**Matching a target volume per atom among crystals of two elements**

To find which of 13 crystals of two elements came to a volume per atom of 14.03 Å³, within 0.90 Å³, candidates were calculated singly in GPAW with PW91. For all candidates, the mean atomic mass was known beforehand:

| candidate | structure | mean atomic mass (u) |
|---|---|---|
| AlCd | R-3m | 70 |
| SrTe | rock salt | 108 |
| AlCu | P4/mmm | 45 |
| GaP | rock salt | 50 |
| TiRu | CsCl type | 74 |
| HgTe | zinc blende | 164 |
| Si2Sn | I4/mmm | 58 |
| CdO | zinc blende | 64 |
| SnTe | rock salt | 123 |
| LiBi | P4/mmm | 108 |
| FeTe2 | Pnnm | 104 |
| LaZn | CsCl type | 102 |
| ScB2 | P6/mmm | 22 |

The choice of candidates followed earlier results for crystals of two elements, in which a higher mean atomic mass mostly came with a larger volume per atom.

For the first candidate, ScB2, the result was 10.02 Å³. Since the value fell short of the target, the next candidate was AlCu, with a higher mean atomic mass of 45 u. Its result was 13.58 Å³. This crystal matched the target of 14.03 Å³, and the search was ended after two runs.